Among films that contain tungsten: a crystal with a target electron affinity

Among 9 films that contain tungsten, the one with an electron affinity of 4.6 eV, within 0.1 eV, is sought. The electron affinity is calculated for one candidate at a time, with r2SCAN in GPAW.

The band gap of each candidate is known from earlier calculations. The values are listed below.

| candidate | crystal structure | film | band gap (eV) |
|---|---|---|---|
| SrWO4(001) | I4_1/a | 5.9 Å | 4.9 |
| WSiC2(11-20) | R3m | 6.2 Å | 0.2 |
| Sr2MgWO6(100) | I4/m | 11.1 Å | 2.2 |
| BaWO4(110) | I4_1/amd | 5.7 Å | 5.1 |
| TiWO4(100) | Pmn2_1 | 5.7 Å | 0.4 |
| CaWO4(101) | I4_1/a | 9.5 Å | 4.7 |
| ZnWO4(010) | P2/c | 11.4 Å | 3.4 |
| Ag4WO4(001) | I4/mmm | 4.8 Å | 1.6 |
| WMoSi2C4(11-20) | P3m1 | 4.6 Å | 0.3 |

The choice is guided by earlier results for films that contain tungsten. In these, a larger band gap mostly went with a smaller electron affinity. A first calculation is made for SrWO4(001). It gives 2.4 eV. This is too low. So a crystal with a smaller band gap is taken next: TiWO4(100), with 0.4 eV. It gives 3.8 eV. Too low a value is found. Next comes WSiC2(11-20), whose band gap is smaller, at 0.2 eV. The result is 4.6 eV. This crystal is accordingly the one looked for, and no further crystals are examined.